The question is at which share of Ge replaced by Sn the mean nearest-neighbour distance of GeS (single layer) reaches 2.4781 Å, within 0.0090 Å. I answered it with PBE calculations in Quantum ESPRESSO. The choice is limited to 0, 25, 50, 75 and 100 %, so any answer has to be one of those.

I started at 100 %, which gives 2.5884 Å. Too high on the first try, and that try was already at one end of the range. So the remaining candidates all lie on one side, and the next run uses 75 %, giving 2.5213 Å. From the last two results, a straight line hits the target at roughly 59 %. The nearest setting, 50 %, gives 2.4731 Å. The result is within the tolerance around the target, which ends the search after three runs.